At which biaxial strain in the (0001) plane does AlNi2AuSb2 (R3m) have a volume per atom of 17.22 Å³, within 0.02 Å³? The calculations below, done with PBEsol in VASP, answer this. Settings other than -3.6, -2.4, -1.2 and 0 % cannot be run.

The first setting is 0 %. The result is 17.52 Å³. The value so far is too high. Since stretching a crystal usually gives it more volume, the next run was -2.4 %, which gave 17.21 Å³.

At -2.4 % the result, 17.21 Å³, meets the target of 17.22 Å³. That took two runs. Exactly 17.22 Å³ would correspond to about -2.32 %, by interpolation between the runs.